The question addressed here is which biaxial strain in the (0001) plane yields a minimum direct gap of 4.279 eV for ScAl2GaO6 (R3), within 0.050 eV. It is answered by LDA calculations in CP2K. Structural relaxation was carried out with PBEsol before the calculations reported here. Runs can be carried out at -2, -1, 0, +1 and +2 % and at no other settings.

The search is started at 0 %, which yields 4.546 eV. With the value too high and the direction of change not yet known, a second setting, +1 %, is tried. This gives 4.269 eV. The target value, 4.279 eV, is thus reached within the tolerance, and the search was stopped.